A screen of crystals that contain aluminium by mean nearest-neighbour distance

Out of 12 crystals that contain aluminium, which one has a mean nearest-neighbour distance of 2.1591 Å (within 0.0300 Å)? To find out, we calculated the mean nearest-neighbour distance for the candidates one after the other, using PBE in VASP 6.6.1. To guide the search, the table shows the known mean atomic mass of each candidate.

| candidate | structure | mean atomic mass (u) |
|---|---|---|
| AlNiCuIr | R3m | 85 |
| AlGaIn2O4 | P-3m1 | 49 |
| La2AlCu | P4/mmm | 92 |
| Al3BSb4 | Cm | 72 |
| Ti8VAlC3N3 | P3m1 | 34 |
| AlGa3Sb2N2 | Pmm2 | 63 |
| Al3Os2 | I4/mmm | 92 |
| AlFeNiPt | F-43m | 84 |
| Al2B2PN3 | Cm | 19 |
| Al3Ni3Ru2 | Pmm2 | 57 |
| Gd2ScAlO6 | P4/mmm | 48 |
| Al5BN6 | P3m1 | 19 |

Earlier results for crystals that contain aluminium show that those with a higher mean atomic mass mostly have a larger mean nearest-neighbour distance. We used this to guide which candidate to try. We started with AlNiCuIr, which gives 2.4747 Å. This is higher than we want, so we went to AlGa3Sb2N2, whose mean atomic mass of 63 u is lower. We get 2.1770 Å. This crystal fits the target of 2.1591 Å, and the search ends after two runs.